# Screening crystals of four elements by formation energy

The question: which of 12 crystals of four elements has a formation energy of -0.57 eV/atom, within 0.02 eV/atom? We calculate the formation energy with PBE+D3(BJ) in GPAW, one candidate at a time. Each candidate's mean atomic mass is known in advance, and the table lists it.

```
candidate    structure  mean atomic mass (u)
Mo2Te2SeS         P3m1                 93.02
AlGaIn2Se6          Cm                 80.02
TaPtAs2Cl2          Pm                 99.46
CaMgCd2Cl8      P2_1/m                 47.73
TaWSe2S2          P3m1                 97.81
TiPt3Te4Se4       P3m1                121.62
Re2W2SeS7         P3m1                 86.96
TaW3Se4S4        P-6m2                 98.05
TiMo3SeS7         P3m1                 53.26
LiInPBr            R3m                 58.16
TiWMo2S8          P3m1                 56.67
V2TeSeS2          P3m1                 62.10
```

We can use a trend from earlier results. For crystals of four elements, the formation energy is mostly higher where the mean atomic mass is higher. First up is V2TeSeS2, with a formation energy of -0.73 eV/atom. That is too low, so next we take a crystal with a higher mean atomic mass: AlGaIn2Se6, whose mean atomic mass is 80.02 u. It gives -0.56 eV/atom. That is within the tolerance, so the search is over.